## Choice of the biaxial strain in the (001) plane for a prescribed mean nearest-neighbour distance of FeS2 (Pnnm)

Objective: the biaxial strain in the (001) plane at which FeS2 (Pnnm) has a mean nearest-neighbour distance of 2.2502 Å, to within 0.0030 Å. Method: PBE as implemented in VASP. Calculations are available only at the following settings: -1.5, 0, +1.5 and +3 %.

The search starts at 0 %, giving 2.2278 Å. The result so far is too low. Given that stretching a crystal usually moves its atoms apart, +3 % is chosen next and yields 2.2579 Å. The results at 0 % and +3 % bracket the target. A run at +1.5 %, between them, yields 2.2512 Å. As this is within tolerance of the target value, no further runs are needed. Interpolating between the calculated points, 2.2502 Å is reached at about +1.44 %.